This part of the data set asks which of 11 crystals that contain ruthenium has a formation energy of -0.5995 eV/atom, within 0.0800 eV/atom. The formation energy is calculated for one candidate at a time with PBEsol in VASP. Listed below is the mean nearest-neighbour distance for each candidate, known from calculations carried out earlier.

\begin{tabular}{lrr}
\hline
candidate & structure & mean nearest-neighbour distance (Å) \\
\hline
Ru3OsAs8 & C2/m & 2.436 \\
SrZrRuPbO6 & Pmmm & 2.146 \\
MnAl2Ru & P4/mmm & 2.553 \\
CoRu4Mo3 & C2 & 2.447 \\
Al8Co3Ru5 & Pmmm & 2.515 \\
LaGdRu6Sn4 & P6/mmm & 2.748 \\
KLaRuSnO6 & F-43m & 2.138 \\
Al4NiRu & R-3m & 2.463 \\
TiCuRuW & P4mm & 2.584 \\
Al3NiRu3 & Cm & 2.499 \\
Be2PtRu & P4/mmm & 2.399 \\
\hline
\end{tabular}

Within crystals that contain ruthenium, previous results show a link between the two properties: a larger mean nearest-neighbour distance mostly means a higher formation energy. The next candidate is chosen with this in mind.

The search begins with MnAl2Ru, which gives -0.4401 eV/atom. The last result is too high, so a crystal with a smaller mean nearest-neighbour distance is next: Al8Co3Ru5, whose mean nearest-neighbour distance is 2.515 Å. It gives -0.6256 eV/atom. This crystal fits the search, and no further candidates are needed.